The question: which of 9 crystals of four elements has a Fermi velocity of 2.824 ×10⁵ m/s, within 0.030 ×10⁵ m/s? We calculate the Fermi velocity with MS-B86bl in VASP 6.6.1, one candidate at a time.

The table lists the mean nearest-neighbour distance of each candidate, as known from earlier calculations.

| candidate | mean nearest-neighbour distance (Å) |
|---|---|
| TiAlCuPt (F-43m) | 2.649 |
| TiAlNiCu (F-43m) | 2.566 |
| TaAlCoIr (P4mm) | 2.551 |
| TaAlCoPt (P4mm) | 2.538 |
| TaAlCoRu (P4mm) | 2.596 |
| AlNiCuIr (Pmmm) | 2.514 |
| TiAlCuIr (F-43m) | 2.627 |
| TiAlCuRh (F-43m) | 2.625 |
| AlFeNiIr (Pmmm) | 2.559 |

Earlier results give a guide for crystals of four elements: when the mean nearest-neighbour distance is larger, the Fermi velocity is mostly lower.

Our first calculation, for TaAlCoRu, gives 3.110 ×10⁵ m/s. Too high, so we move to a larger mean nearest-neighbour distance and try TiAlCuRh (2.625 Å), which gives 3.169 ×10⁵ m/s. The result for TiAlCuRh moved away from the target, against the rule of thumb, so the mean nearest-neighbour distance is not all that counts. We carry on with the search. Since the result is above the target, we pick TiAlCuPt, with a larger mean nearest-neighbour distance of 2.649 Å. Result: 2.843 ×10⁵ m/s. So this is the crystal we wanted, and the search ends here.